Na2NbNO6 (R32): adjusting pressure to reach a prescribed mean nearest-neighbour distance

Calculations with SevenNet-l3i5, performed in SevenNet 0.13.0, are used to determine the pressure at which the mean nearest-neighbour distance of Na2NbNO6 (R32) equals 1.6778 Å to within 0.0010 Å. Within this study, a crystal can be evaluated at 0, 2.5, 5, 7.5 and 10 GPa only.

The initial setting is 0 GPa. This gives 1.6866 Å. So far the value is too high. It is known that pressure usually brings the atoms closer together. The search therefore moves to 5 GPa, and the result is 1.6704 Å. A straight line through the last two results reaches the target at about 2.7 GPa. The nearest available setting, 2.5 GPa, gives 1.6772 Å. This value satisfies the tolerance, and the search therefore ends.